We search 12 crystals that contain cadmium for a bulk modulus of 170.2 GPa, with a tolerance of 4.0 GPa, calculating one candidate at a time with MACE-MPA-0 in MACE. For each candidate the volume per atom is known from earlier work, and the values are shown below.

| candidate | structure | volume per atom (Å³) |
|---|---|---|
| CdFeTe2 | P-4m2 | 32.371 |
| Cd3HgTe2S2 | P3m1 | 31.579 |
| MgCdCuO3 | Cm | 13.504 |
| Mg2Zn2CdS5 | Imm2 | 22.527 |
| CdSnO3 | Pca2_1 | 12.875 |
| ZnCdSn2Sb4 | Ama2 | 34.158 |
| Mg3CdCu4O8 | Pm | 12.530 |
| CdTeO4 | Pmn2_1 | 15.398 |
| Be3CdTe3Se | Pmm2 | 24.470 |
| ZnCdSi2O6 | Cm | 10.016 |
| MgCdAg2 | Heusler | 18.880 |
| Zn3Cd2Se4S | R3m | 25.475 |

To guide the choice, we rely on earlier results for crystals that contain cadmium: where the volume per atom is larger, the bulk modulus is mostly lower.

The first candidate is Cd3HgTe2S2, whose bulk modulus comes out at 38.8 GPa. Since the value is too low, we try ZnCdSi2O6, whose volume per atom is smaller at 10.016 Å³. The result is 170.7 GPa. That matches the target of 170.2 GPa within the tolerance, and the search is complete after two runs.